**W2MoSi6 (Immm): lattice parameter c against share of Si replaced by Ge**

Which share of Si replaced by Ge gives W2MoSi6 (Immm) a lattice parameter c of 9.716 Å, within 0.002 Å? This is found by calculation, with SevenNet-0 in SevenNet 0.13.0. No setting other than 0, 5.56, 8.33 and 16.67 % can be run.

The search begins at 16.67 %, which gives 9.740 Å.

Since the first run sat at the edge of the available settings and its value was too high, the remaining settings all lie on one side. Of these, 5.56 % is tried next and gives 9.715 Å. This is close enough, and the search ends.